The question here is the pressure at which Ge2Pb5C3 (P3m1) attains a lattice parameter c of 18.78 Å, within 0.03 Å, and it is answered by calculations with r2SCAN in VASP 6.6.1. Runs could be performed at 0, 1.5, 3 and 4.5 GPa and at no other settings.

At 0 GPa, the first run yields 19.38 Å. Here the value was too high, and pressure usually shortens the lattice parameters. The next setting chosen on that basis was 1.5 GPa, giving 19.08 Å. A straight line through the last two runs reaches the target at about 3.0 GPa. The nearest available setting is 3 GPa, which gives 18.92 Å. On a straight line through the two latest results, the target falls at about 4.3 GPa, and the run at 4.5 GPa, the nearest available setting, gives 18.79 Å. The result falls within the tolerance, which concluded the search.

Below, each of the runs described in this section is listed in the order in which it was made.

```
pressure (GPa)  c (Å)
0               19.38
1.5             19.08
3               18.92
4.5             18.79
```